Which of 10 crystals that contain titanium has a density of states near the Fermi level of 0.424 states/eV per atom, within 0.010 states/eV per atom? Candidates are calculated one at a time with PW91 in Quantum ESPRESSO 7.5.

From earlier calculations, the candidates have the following values of volume per atom:

| candidate | volume per atom (Å³) |
|---|---|
| TiAl3 (I4/mmm) | 15.93 |
| Ti2AlC (P6_3/mmc) | 13.98 |
| TiTaSi2 (Pmmm) | 15.33 |
| TiMoSi2 (Pmmm) | 14.50 |
| Ti4C3N (Pm-3m) | 10.00 |
| Ti3WSi4 (Pmmm) | 14.72 |
| TiWC (R3m) | 12.77 |
| HfTiCN (P4/mmm) | 11.08 |
| TiNbSi2 (Pmmm) | 15.36 |
| HfTi2CN2 (P-3m1) | 10.61 |

The choice is guided by earlier results for crystals that contain titanium: a larger volume per atom there mostly comes with a higher density of states near the Fermi level.

The first candidate is Ti4C3N, with a density of states near the Fermi level of 0.225 states/eV per atom. Too low. A candidate with a larger volume per atom is next, TiWC (12.77 Å³), which gives 0.710 states/eV per atom. The last two results give a linear estimate of about 11.14 Å³ for the volume per atom, so HfTiCN, at 11.08 Å³, is next. It gives 0.295 states/eV per atom. After three runs, the search stops with no crystal found. The results and the guiding rule place the required volume per atom between 11.08 Å³ and 12.77 Å³. None of the remaining candidates lies there, and the nearest value obtained is 0.295 states/eV per atom, for HfTiCN.